### Finding the pressure that gives SiGe2SnO8 (P3) a chosen minimum direct gap

Suppose we need the minimum direct gap of SiGe2SnO8 (P3) to be 3.261 eV, to within 0.008 eV. At which pressure does that happen? Calculations with PBE in VASP can tell us. In this tutorial, the only settings we can run are 0, 5, 10 and 15 GPa.

The first calculation, at 0 GPa, gives 3.022 eV.

At this point the search has one direction open: the first run used an end setting and its value was too low. So 10 GPa is next, and it gives 3.245 eV.

Right direction, not far enough. So the next setting is 15 GPa, and the result is 3.265 eV.

Since this lies within the tolerance, no further runs are needed.

If we interpolate between the runs, the setting for exactly 3.261 eV comes out at about 14.00 GPa.